Searching crystals that contain gallium for a target effective hole mass

Which of these 9 crystals that contain gallium has an effective hole mass of 0.696 mₑ, within 0.040 mₑ? We calculate the effective hole mass one candidate at a time with SCAN in VASP. All geometries come from an earlier relaxation with PBE. Here is the band gap of every candidate, as found in earlier calculations.

| candidate | structure | band gap (eV) |
|---|---|---|
| AlGa2In3AsP5 | P1 | 1.0 |
| ScAlGa2In2N6 | Cm | 1.5 |
| ScAl2GaIn2N6 | Cm | 1.8 |
| Al3Ga4As7 | R3m | 0.8 |
| YGaN2 | Pmc2_1 | 1.5 |
| Al5GaIn6As2P10 | P1 | 1.5 |
| Al2GaInO6 | Cm | 2.5 |
| Al3Ga3Sb2As4 | Cm | 0.7 |
| AlGaIn2S6 | R3 | 1.2 |

For crystals that contain gallium, past results suggest that a larger effective hole mass usually comes with a larger band gap. We pick candidates with that in mind.

Our first calculation, for Al2GaInO6, gives 4.945 mₑ.

The value is too high, so we went for AlGa2In3AsP5, which has a smaller band gap of 1.0 eV. It gives 0.194 mₑ.

Drawing a straight line through the two latest results, the target should sit at a band gap of roughly 1.2 eV. Among those left, AlGaIn2S6 is nearest at 1.2 eV. Its result is 0.673 mₑ.

This crystal meets the target of 0.696 mₑ, which completes the search.